Selecting from crystals with the Heusler structure a crystal of given heat capacity at 300 K

The question here is which of 13 crystals with the Heusler structure has a heat capacity at 300 K of 25.4 J/(K·mol of atoms), within 0.1 J/(K·mol of atoms). The heat capacity at 300 K is calculated with PBEsol in Quantum ESPRESSO 7.5, for one candidate at a time. For each of the candidates, the volume per atom has been determined in previous calculations. The values are as follows.

| candidate | volume per atom (Å³) |
|---|---|
| HfInCu2 | 15.7 |
| Zn2AgAu | 15.1 |
| LiPd2Sn | 15.3 |
| NbAlRu2 | 14.3 |
| TiInCu2 | 14.6 |
| Li2MgTl | 18.5 |
| ZrInCu2 | 15.9 |
| ScPd2Sn | 17.1 |
| MgNi2Sn | 14.1 |
| TaAlFe2 | 12.5 |
| YInAg2 | 20.3 |
| LiGa2Ru | 13.4 |
| LiIn2Rh | 16.5 |

The candidates are chosen with a rule drawn from earlier results for crystals with the Heusler structure, in which those with a larger volume per atom have mostly shown a higher heat capacity at 300 K.

The search starts with LiGa2Ru, and the result is 23.2 J/(K·mol of atoms).

Being too low, this points towards a larger volume per atom. The candidate Li2MgTl, with a volume per atom of 18.5 Å³, gives 23.9 J/(K·mol of atoms).

To raise the result, a crystal with a larger volume per atom is chosen, namely YInAg2 at 20.3 Å³, and it yields 25.4 J/(K·mol of atoms).

This is the crystal that was sought, and the search ends here.